# Locating the biaxial strain in the (001) plane at which GaInO3 (C2/m) attains a given volume per atom

At which biaxial strain in the (001) plane does the volume per atom of GaInO3 (C2/m) come to 12.11 Å³, to within 0.03 Å³? This question is addressed through PBEsol calculations carried out in VASP. The runs are restricted to -1.6, -0.8, 0, +0.8 and +1.6 %, and no other settings are available.

The initial run was made at 0 % and produced 12.38 Å³. It is established that stretching a crystal usually gives it more volume. Given that the value so far is too high, the next setting to examine is -0.8 %, and its result is 12.26 Å³. On a straight-line estimate through the last two results, the target lies at about -1.80 %. The next run was therefore made at -1.6 %, the nearest possible setting, and gave 12.13 Å³. This value agrees with the target of 12.11 Å³ within the tolerance, and the search ends here.

For reference, all runs reported so far are summarised in the table below, in order of execution.

| strain (%) | volume per atom (Å³) |
|---|---|
| 0 | 12.38 |
| -0.8 | 12.26 |
| -1.6 | 12.13 |